Calculations with PET-OMAD-S in UPET 0.3.1 are used to find the biaxial strain in the (0001) plane at which the mean nearest-neighbour distance of Ga3NO3 (P6_3/m) equals 1.853 Å to within 0.001 Å. Within this work, runs are possible at -0.5, 0, +0.5 and +1 % and at no other settings.

At 0 %, the first run yields 1.856 Å. It is known that stretching a crystal usually moves its atoms apart. With the present value too high, the next run therefore uses -0.5 %, which yields 1.853 Å. The tolerance is satisfied at this point, which concludes the search.